The biaxial strain in the (110) plane required for a set density of states near the Fermi level in Mn2FeCo (P4mm)

The task is to determine the biaxial strain in the (110) plane that brings the density of states near the Fermi level of Mn2FeCo (P4mm) to 0.984 states/eV per atom, allowing a deviation of 0.005 states/eV per atom. Each run is a PBE calculation in VASP 6.6.1. Consider only -1.5, -0.75, 0, +0.75 and +1.5 %, since runs at any other setting are not possible here.

At 0 %, the calculation yields 0.948 states/eV per atom.

The first value lies below the target. A second run at -0.75 % is needed to find the direction, and it yields 0.970 states/eV per atom.

A linear estimate based on the last two runs gives about -1.23 %. At -1.5 %, the nearest available setting, the result is 0.994 states/eV per atom.

Result. Between -1.5 % and -0.75 % there is no further setting, and the target 0.984 states/eV per atom lies between their results. Neither is within the tolerance. The best available choice is -1.5 %, which gives 0.994 states/eV per atom. Interpolating linearly, the target corresponds to about -1.19 %.